The aim is to find, among 10 crystals that contain antimony, one with a volume per atom of 27.05 Å³, within a tolerance of 0.50 Å³. The calculations use PBE in VASP and are done one candidate at a time. The mean atomic mass of each candidate is already known and is listed below.

```
candidate	mean atomic mass (u)
AlBSbP (Pmm2)	48
Ga3SbTe5Se (Cm)	105
Ga7SbAs7P (Cm)	73
Ga3Sb2P (P3m1)	81
AlGa2InSb4 (P1)	96
AlGa2In3Sb6 (P3m1)	103
B3Sb2N (P3m1)	48
Al4SbAs3 (R3m)	57
InAu2BiSb2 (R3m)	160
AlIn4SbAs4 (P1)	91
```

We rely on a trend seen in earlier results for crystals that contain antimony. Those with a higher mean atomic mass mostly have a larger volume per atom.

We start with B3Sb2N. Its volume per atom is 14.64 Å³. Too low. Moving to a higher mean atomic mass, the search takes Ga3SbTe5Se, at 105 u, which returns 31.30 Å³. A linear estimate from the last two results points to a mean atomic mass of about 90 u. The closest candidate left is AlIn4SbAs4, at 91 u. It gives 29.54 Å³. From a linear estimate based on the last two results, the target should lie at a mean atomic mass of roughly 71 u. We take Ga7SbAs7P, whose mean atomic mass of 73 u is nearest, and get 24.13 Å³. A straight line through the last two results puts the target at a mean atomic mass of about 83 u. Of the remaining candidates, Ga3Sb2P comes nearest (81 u), and it gives 26.90 Å³. This crystal is the one the search was for. It took five runs to find it.